This search runs through 14 crystals that contain sodium one at a time, calculating the maximum zone-centre phonon frequency without LO shift with PBEsol in the unnamed code, until one gives 495.7 cm⁻¹ within 20.0 cm⁻¹.

Known values of the volume per atom, from previous calculations, for all candidates:

\begin{tabular}{lrr}
\hline
candidate & structure & volume per atom (Å³) \\
\hline
K3NaTe2O8 & P-3m1 & 17.5 \\
Ba2Na4SrCaBi4 & C2/m & 32.9 \\
NaMgGe & P4/nmm & 23.3 \\
BaNaTa2O6 & P4/mmm & 12.9 \\
Na2MnN2 & P-3m1 & 13.4 \\
NaLiAl2S4 & C222\_1 & 21.7 \\
Na5BrCl4 & I4/mmm & 22.8 \\
BaNa2SiS4 & I-42m & 24.0 \\
NaAlTe2 & I-42d & 33.0 \\
KNa2AgO2 & I4mm & 18.2 \\
Na4PdPt & R-3m & 25.7 \\
Na4HgAs2 & R-3m & 27.9 \\
NaBr & rock salt & 26.0 \\
Na3Bi & Fm-3m & 27.5 \\
\hline
\end{tabular}

Among crystals that contain sodium, a larger volume per atom has mostly gone with a lower maximum zone-centre phonon frequency without LO shift in earlier results. The search uses this as a guide.

The first candidate is Ba2Na4SrCaBi4. Its maximum zone-centre phonon frequency without LO shift comes out as 213.9 cm⁻¹.

Too low. A crystal with a smaller volume per atom is chosen, Na4PdPt (25.7 Å³), and gives 178.8 cm⁻¹.

The result for Na4PdPt runs against the expected trend. The volume per atom does not fully determine the outcome. Further candidates follow. Since the value is below the target, the search moves to a smaller volume per atom. K3NaTe2O8, at 17.5 Å³, yields 818.1 cm⁻¹.

Linear estimate from the last two results: a volume per atom of about 21.6 Å³. The closest remaining candidate is NaLiAl2S4, at 21.7 Å³. Result: 497.9 cm⁻¹.

This crystal is the one sought, and the search stops after four runs.